**Screening crystals that contain antimony for a target value of minimum direct gap**

The task is to find one of 13 crystals that contain antimony whose minimum direct gap is 1.274 eV, within 0.060 eV. The minimum direct gap is obtained from calculations with HISS+SOC in the unnamed code, made for a single candidate at a time. Before these calculations were made, the structures had been relaxed with a different method, r2SCAN. The table below lists the mean atomic mass, already known, for each of the candidates.

```
candidate    structure  mean atomic mass (u)
In5Sb2As3         Imm2                104.24
Al5SbAs3P          R3m                 51.24
B5SbAs3P           R3m                 43.16
GaIn3Sb4          Pmm2                112.65
Al7Sb3As4          R3m                 60.99
Ga7Sb3As4          R3m                 82.36
Ga3SbP2           P3m1                 65.48
Sr2Ca2BiSbO       I4mm                 86.02
Hf2AlPt2Sb       I-42d                149.31
Al5Sb2As3         Imm2                 60.32
In2SbAs         Pmn2_1                106.58
AgSbSe            Pnma                102.87
Al2SbAs         Pmn2_1                 62.66
```

Earlier results for crystals that contain antimony show that those with a higher mean atomic mass mostly have a smaller minimum direct gap. This guides the choice among the candidates.

The search starts with B5SbAs3P, and the result is 2.576 eV. As the last result is too high, we move to AgSbSe, whose mean atomic mass is higher at 102.87 u, and obtain 0.743 eV. Taking the last two results as lying on a straight line, one expects the target near a mean atomic mass of 85.57 u. We therefore calculate Sr2Ca2BiSbO, whose mean atomic mass of 86.02 u is the closest left, and obtain 1.266 eV. With this value inside the tolerance, the crystal in question has been found.